## Finding the pressure at which GeO (P4/nmm) reaches a target lattice parameter c

Calculations with LDA in CP2K 2026.2 are used to determine the pressure at which the lattice parameter c of GeO (P4/nmm) equals 4.1526 Å, within a tolerance of 0.0040 Å. Only the settings 0, 0.5, 1 and 1.5 GPa can be used in the calculations.

We begin at 1.5 GPa and obtain 4.1280 Å.

Because the current value is too low and pressure usually shortens the lattice parameters, the setting is moved accordingly. The run at 0.5 GPa gives 4.1757 Å.

According to a straight line through the last two points, the target lies at roughly 0.98 GPa. At 1 GPa, the nearest available setting, the value is 4.1513 Å.

The search ends here after three runs: 1 GPa gives 4.1513 Å, which meets the target.